Finding a crystal with a chosen density among crystals that contain oxygen

We have 16 crystals that contain oxygen and want one with a density of 5.70 g/cm³, give or take 0.20 g/cm³. The density is calculated with optB86b-vdW, using VASP, for one crystal at a time.

We do know one thing in advance: the mean atomic mass of each candidate, listed below.

```
candidate,structure,mean atomic mass (u)
LaYV2O8,I-4,38.14
CdO,rock salt,64.20
SnO,Pmn2_1,67.35
SiGePb2O8,Cmm2,53.59
CaO,rock salt,28.04
Ca2SiO4,I4/mmm,24.61
Li2MgZrO4,I-4m2,24.18
CdCuO2,R3m,51.99
Ge2N2O,Cmc2_1,37.85
Ba2GeSnO6,P4/mmm,56.20
WO3,P6/mmm,57.96
Ba2TiSnO6,Fm-3m,53.72
SrHfO3,cubic perovskite,62.82
PbZrO3,P4mm,69.28
SrCu2O2,I4_1/amd,49.34
HfO2,Pca2_1,70.16
```

Earlier results for crystals that contain oxygen suggest a trend: a higher mean atomic mass usually comes with a higher density. The choice of candidates follows this trend. We start with CdO. Its density is 8.03 g/cm³. The result is above the target, so the next candidate should have a lower mean atomic mass. We take SrCu2O2, whose mean atomic mass is 49.34 u, and get 5.60 g/cm³. This result agrees with 5.70 g/cm³ within the tolerance, and the search ends with this crystal after two runs.